Target: a volume per atom of 24.400 Å³ for Zn6Cd2Te2SeS5 (Cmm2), within 0.030 Å³. Calculations with PBE in VASP search over biaxial strain in the (001) plane. Available settings for runs: -1, 0, +1 and +2 %, and none in between.

The first run, at +2 %, gives 24.588 Å³.

So far the result is too high, and stretching a crystal usually gives it more volume. The search therefore moves to +1 %: 24.419 Å³. The result lies within tolerance, and the search is complete after two runs.